# Searching crystals that contain barium for a target mean nearest-neighbour distance

Find one of 10 crystals that contain barium whose mean nearest-neighbour distance is 2.73 Å, within 0.02 Å. You compute the candidates one after another using OFR2 in VASP. You start from the known mean atomic masses of the candidates, listed below.

```
candidate          structure  mean atomic mass (u)
Ba2TaAsO6              Fm-3m                 62.65
BaZrO3      cubic perovskite                 55.31
BaNbO3      cubic perovskite                 55.65
Ba2ScTaO6              Fm-3m                 59.66
Ba2ScAl3O8                P3                 37.75
Ba2Cu2AsP              P-6m2                 84.61
Ba2TiSnO6              Fm-3m                 53.72
Ba3CaRu2S9             P-3m1                 62.85
Ba3GaO                 Pm-3m                 99.54
Ba2ZrTiO6              Fm-3m                 50.97
```

The choice follows a trend from earlier results for crystals that contain barium. Where the mean atomic mass is higher, the mean nearest-neighbour distance is mostly larger as well.

The first candidate is BaNbO3, and its mean nearest-neighbour distance comes out as 2.21 Å. That is too low, so the next candidate has a higher mean atomic mass: Ba2Cu2AsP, with 84.61 u. It gives 2.73 Å. The value is close enough to 2.73 Å, so this crystal is the answer.